# Screening crystals of space group P1 that contain sulfur by formation energy

This section searches 12 crystals of space group P1 that contain sulfur for a formation energy of −0.26 eV/atom within 0.03 eV/atom. Each candidate is calculated in turn with PBEsol in GPAW.

The table below lists the known mean atomic mass of every candidate.

| candidate | mean atomic mass (u) |
|---|---|
| Li2AlInSeS3 | 41.4 |
| Na10In2Se3S5 | 42.8 |
| ZnCu2SnTe3S | 90.8 |
| Si2SnS2O4 | 33.7 |
| Ga2Ag2SeS3 | 66.3 |
| Ga4Te3Se2S | 85.2 |
| BeAg2SiS4 | 47.6 |
| ZrVTe3S5 | 68.5 |
| ZnCu2SiSe3S | 61.2 |
| Pd4TeSe3S4 | 76.5 |
| Li6Sb2SeS5 | 37.5 |
| Li6Sb2Se3S3 | 44.2 |

Earlier results establish a rule that holds for crystals of space group P1 that contain sulfur: the mean atomic mass and the formation energy mostly rise together. This rule steers the search. We calculate ZnCu2SiSe3S first and obtain −0.44 eV/atom. The value falls short of the target, so we move to ZrVTe3S5, whose mean atomic mass of 68.5 u is higher. It gives −0.59 eV/atom. For ZrVTe3S5, the result departs from the target despite the rule of thumb. The mean atomic mass alone does not determine the outcome. Since the result is too low, the next candidate has a higher mean atomic mass. We choose Ga4Te3Se2S (85.2 u) and obtain −0.42 eV/atom. This is too low, so we turn to a crystal with a higher mean atomic mass: ZnCu2SnTe3S, with 90.8 u, which gives −0.24 eV/atom. With this value within the tolerance, the search has found its crystal after four runs.